**Selection from crystals that contain silicon on the basis of band gap**

The aim was to find which of 13 crystals that contain silicon has a band gap of 0.712 eV to within 0.100 eV. Candidates were calculated one after another with GPAW 26.7.0 at the r2SCAN level. Prior to these calculations, all structures were relaxed at the PBE level.

The table below summarizes the mean atomic mass of the candidates, which was known prior to the search.

| candidate | structure | mean atomic mass (u) |
|---|---|---|
| Si2Sn | Imma | 58.3 |
| Si7Ge5 | P3m1 | 46.6 |
| V12Si2GeSn | Fm-3 | 53.7 |
| FeNiSi2 | P2_1 | 42.7 |
| SiGe | P3m1 | 50.4 |
| LaNbSi2O8 | I-4m2 | 34.7 |
| PdPtSi2 | P2_1/m | 89.4 |
| MoSi2 | P6_222 | 50.7 |
| Cd2SiO4 | I4/mmm | 45.3 |
| PdPtSi2 | Cc | 89.4 |
| HfCo2Si2 | I4/mmm | 70.5 |
| ZrSiN2O | Cc | 32.7 |
| SiGeSn2O8 | Immm | 38.8 |

Among crystals that contain silicon, a higher mean atomic mass has been found in earlier results to go mostly with a smaller band gap, and the selection was guided accordingly. Initially, PdPtSi2 (P2_1/m) was calculated, and its band gap was found to be 0.000 eV. A crystal with a lower mean atomic mass was required, since the result was too low. For HfCo2Si2, with 70.5 u, the calculation yielded 0.000 eV. The result lay below the target. Accordingly, a candidate with a lower mean atomic mass was selected, namely Si2Sn (58.3 u), which gave 0.000 eV. The value being below the target, the next candidate was Cd2SiO4, which has a lower mean atomic mass (45.3 u). It gave 0.984 eV. According to a linear estimate, the target corresponded to a mean atomic mass of about 48.9 u. The next candidate was SiGe (50.4 u), which gave 0.672 eV. With this value, the crystal sought was found, and no further candidates were examined.